Search among crystals of four elements for a crystal with a prescribed effective hole mass

The question addressed was which of 12 crystals of four elements attains an effective hole mass of 2.08 mₑ, within 0.07 mₑ. The effective hole mass was calculated successively for single candidates, using r2SCAN with GPAW 26.7.0. For each candidate, the minimum direct gap was determined in earlier calculations. These values are listed in the following table.

| candidate | structure | minimum direct gap (eV) |
|---|---|---|
| SnPb2Te2Se | Cm | 0.625 |
| TiSn3Se2S6 | C2 | 0.514 |
| Y2In3BN6 | Cm | 1.085 |
| Mg2CdWSe6 | Imm2 | 0.535 |
| RbScHf2O6 | Amm2 | 4.152 |
| Al6SbAs3P2 | Cm | 1.930 |
| Zr2HfTiO8 | Cmm2 | 3.052 |
| ZnIn4CdSe8 | C2 | 1.423 |
| Sc2AlIn3N6 | Amm2 | 2.044 |
| LaLuSc2O6 | P-3m1 | 3.546 |
| Sr4ZrTi3O12 | Pmmm | 2.576 |
| NbCu3S2O2 | Cmm2 | 1.849 |

The selection is guided by earlier results for crystals of four elements, in which a larger minimum direct gap mostly went with a larger effective hole mass.

1. The first candidate was Sc2AlIn3N6, for which an effective hole mass of 1.53 mₑ was obtained.
2. The value falls short of the target. Accordingly, Sr4ZrTi3O12, whose minimum direct gap is larger at 2.576 eV, was calculated next and yielded 1.35 mₑ.
3. The result for Sr4ZrTi3O12 moved away from the target, contrary to the rule of thumb. The minimum direct gap is therefore not the only factor, and the search was continued. A result below the target was obtained, so LaLuSc2O6 was selected, having a larger minimum direct gap of 3.546 eV. The calculation gave 2.04 mₑ.

This crystal meets the tolerance and is recorded as the result of the search, which required three runs.